# Solution: a crystal among crystals that contain ruthenium with a set density of states near the Fermi level

Among 8 crystals that contain ruthenium, we look for one with a density of states near the Fermi level within 0.010 states/eV per atom of 0.515 states/eV per atom. Calculations with PBEsol in VASP 6.6.1 are run for one candidate at a time. The structures used here come from an earlier relaxation with LDA. Each candidate's mean atomic mass is already available, as the table shows.

```
candidate  structure  mean atomic mass (u)
Ru2SbS          Pmm2                 88.99
Ca2TiRuO6     P4/mmm                 32.51
Ru2AsO          Pmm2                 73.27
Al6CuRuMo       I4mm                 46.94
Ru2AsTe         Pmm2                101.17
Ru2AsS          Pmm2                 77.28
ScRuGe         P-62m                 72.89
Ru2AsSe         Pmm2                 89.01
```

Earlier results for crystals that contain ruthenium show that those with a higher mean atomic mass mostly have a higher density of states near the Fermi level. This guides the choice.

1. Our first choice is Ru2AsSe, and its density of states near the Fermi level is 0.566 states/eV per atom.
2. The value exceeds the target, which points to a crystal with a lower mean atomic mass. Ru2SbS has 88.99 u, and its calculation gives 0.537 states/eV per atom.
3. This is too high, so the next candidate should have a lower mean atomic mass: Ru2AsS, with 77.28 u. It gives 0.512 states/eV per atom.

Its value matches the target of 0.515 states/eV per atom within the tolerance, and the search stops after three runs.